For Ge (P4_32_12), I searched for the thickness of a hydrogen-capped film with (001) faces that gives a band gap of 2.022 eV within 0.040 eV, using HSE06 in VASP. Structures were not relaxed at this level but taken from a PBE relaxation. There are no runs outside 5.4, 7.2, 9 and 10.7 Å, so intermediate settings cannot be checked.

At 5.4 Å the result is 2.447 eV. Result of the first run is too high, and it was taken at the outermost setting. The search therefore continues on the only side left, with 9 Å, giving 1.888 eV. The target is bracketed by 5.4 Å and 9 Å. At 7.2 Å, between the two, the result is 2.043 eV. The target was 2.022 eV, and this result is within the tolerance, which ends the search.

The table below lists every run from this procedure in the order it was carried out.

| thickness (Å) | band gap (eV) |
|---|---|
| 5.4 | 2.447 |
| 9 | 1.888 |
| 7.2 | 2.043 |